For TiTaSi4 (F222), the question is which strain along [100] under uniaxial stress brings the volume per atom to 14.561 Å³ within 0.020 Å³. Calculations with r2SCAN in GPAW were used to find out. For this part of the report, the only settings that could be modelled were 0, +1.5, +3 and +4.5 %.

The first run, at 0 %, gives 14.262 Å³. It is known that stretching a crystal usually gives it more volume. As the result up to this point was too low, this pointed towards +1.5 %, which gave 14.416 Å³.

The last two runs, joined by a straight line, point to about +2.9 %. At +3 %, the closest setting to that, the value is 14.571 Å³. This is close enough to 14.561 Å³ to meet the tolerance, and so the search ended.